## The biaxial strain in the (010) plane at which TaMo3Se8 (Imm2) attains a specified mean nearest-neighbour distance

For TaMo3Se8 (Imm2), the question is which biaxial strain in the (010) plane yields a mean nearest-neighbour distance of 2.575 Å, within 0.001 Å. The answer is sought through GFN1-xTB calculations performed with tblite 0.8.0. Only the settings -1, -0.5, 0, +0.5 and +1 % are accessible to the calculations.

Starting at 0 %, the value obtained is 2.568 Å. At this stage the result is too low. It is known that stretching a crystal usually moves its atoms apart. The search therefore moves to +1 %, where the value is 2.576 Å. The target of 2.575 Å is met at +1 %, with 2.576 Å. The search took two runs. By interpolation, a value of precisely 2.575 Å corresponds to roughly +0.875 %.